**Determination of the biaxial strain in the (11-20) plane at which GeSiC2 (R3m) reaches a target volume per atom**

Target: volume per atom of GeSiC2 (R3m) equal to 11.190 Å³, tolerance 0.020 Å³. Variable: biaxial strain in the (11-20) plane. Method: optB88-vdW. Program: CP2K. Runs are available only at the following settings: -1, -0.5, 0, +0.5 and +1 %.

The initial calculation at 0 % yields 11.383 Å³.

The current result is too high. It is known that stretching a crystal usually gives it more volume. Accordingly, -1 % is chosen next. Result: 11.189 Å³. The search is terminated: the tolerance is satisfied after two runs.